Target: a formation energy of -3.43 eV/atom, within 0.10 eV/atom. Candidates: 13 crystals that contain tantalum. Method: r2SCAN in GPAW, one candidate at a time. For each candidate, the mean nearest-neighbour distance is known from earlier calculations. The table shows these values.

```
candidate           mean nearest-neighbour distance (Å)
TaZn2SbAs4 (Pmm2)                                 2.488
LuTaO4 (I4_1/amd)                                 1.908
TaWO4 (Cmmm)                                      1.988
ZrTaSi2 (Pmmm)                                    2.660
TaNb3Bi2As2 (Pmm2)                                2.708
YTaN2 (P6_3/mmc)                                  2.270
TiTa2NbSi8 (Pmm2)                                 2.512
CsLaTa2O6 (Fm-3m)                                 2.209
Ta3Ge2PbC2 (Cmm2)                                 2.254
TaNbP2 (C2)                                       2.534
YTaO4 (Cmmm)                                      2.023
TaNb2Al9 (Immm)                                   2.711
Ta3CoPd2Ge3 (Amm2)                                2.484
```

For crystals that contain tantalum, earlier results link the two properties. Those with a larger mean nearest-neighbour distance mostly have a higher formation energy. The next candidate is chosen on this basis. Candidate 1 is TiTa2NbSi8, with a result of -0.36 eV/atom. Too high. We pick a candidate with a smaller mean nearest-neighbour distance, LuTaO4 (1.908 Å). The result is -3.36 eV/atom. This is the one that was looked for. The search stops after two runs.